## Screening crystals of space group P4/mmm by density

To find which of 11 crystals of space group P4/mmm reaches a density of 2.676 g/cm³ within 0.200 g/cm³, calculations with r2SCAN in VASP are made candidate by candidate. For every candidate the mean atomic mass is already known, as listed below.

```
candidate	mean atomic mass (u)
AlInSe2	74.94
Rb2ICl	83.32
CdSn2PbS4	85.66
YPbPS	89.78
Mg4SiGe	32.99
HfTaSi2	103.90
CsZn4AsN2	62.17
Al2Pt	83.01
NaLaNb2O6	44.37
Pb2SeS	131.36
WMoO6	46.97
```

For crystals of space group P4/mmm, earlier results indicate that the density is mostly higher where the mean atomic mass is higher. The search uses this as a guide. Calculated first, Pb2SeS gives 7.754 g/cm³. With the result above the target, CsZn4AsN2 is chosen for its lower mean atomic mass of 62.17 u. It gives 5.889 g/cm³. Too high a result calls for a lower mean atomic mass, and Mg4SiGe, with 32.99 u, gives 2.579 g/cm³. Since this is within the tolerance of the target value, this crystal is the one that was looked for, found after three runs.